## Finding the biaxial strain in the (11-20) plane that gives AlGa3P2N2 (P3m1) the wanted density

The aim of this search is the biaxial strain in the (11-20) plane that brings the density of AlGa3P2N2 (P3m1) to 4.164 g/cm³ within 0.010 g/cm³. All runs use PET-OMat-S in UPET 0.3.1. I have set up calculations at -2, -1, 0, +1 and +2 % only. Settings between these values are not possible.

At 0 % I get 4.224 g/cm³. The value so far was too high. Since stretching a crystal usually lowers its density, I moved to +2 %, on the side this points to, and obtained 4.110 g/cm³. The linear estimate from the last two runs is about +1.1 %. At +1 %, the nearest setting I can use, the result is 4.166 g/cm³. Since this is within the tolerance, no further runs were needed.